# Selection among crystals of space group I4/mmm by mean nearest-neighbour distance

Among 13 crystals of space group I4/mmm we look for a crystal whose mean nearest-neighbour distance is 2.352 Å to within 0.030 Å. Each candidate is calculated separately with SCAN, using VASP 6.6.1.

Known mean atomic masses of the candidates:

| candidate | mean atomic mass (u) |
|---|---|
| Sr4Sb2O | 87.1 |
| SrPd2Ge2 | 89.1 |
| Sn4PbTe5 | 132.0 |
| Sn4PbSe5 | 107.7 |
| CuAg2 | 93.1 |
| CaFe2As2 | 60.3 |
| Ba4Sb2O | 115.5 |
| TlCu2Te2 | 117.3 |
| YPd2Si2 | 71.6 |
| Ba3In2O6 | 67.1 |
| Ba2TiO4 | 55.2 |
| Sn4PbS5 | 84.2 |
| ZrCo2Si2 | 53.1 |

For crystals of space group I4/mmm, earlier results indicate that a higher mean atomic mass mostly goes with a larger mean nearest-neighbour distance. The search uses this relation.

We start with CaFe2As2, which gives 2.443 Å.

This is too high, so a crystal with a lower mean atomic mass is taken next: ZrCo2Si2, with 53.1 u. It gives 2.347 Å.

This crystal is the one sought, and the search ends.